Target volume per atom of Al6Sb2As3P (P3m1) and the corresponding biaxial strain in the (10-10) plane

We require the biaxial strain in the (10-10) plane that brings the volume per atom of Al6Sb2As3P (P3m1) to 25.39 Å³ (tolerance 0.04 Å³). Runs were made with SevenNet 0.13.0 at the SevenNet-l3i5 level. Only the settings -0.8, 0, +0.8 and +1.6 % are available for calculation.

At +1.6 % the result is 25.64 Å³. It is known that stretching a crystal usually gives it more volume. As the present value is too high, the next run uses +0.8 %, which returns 25.39 Å³. That is close enough to the target, and the search stops at this point.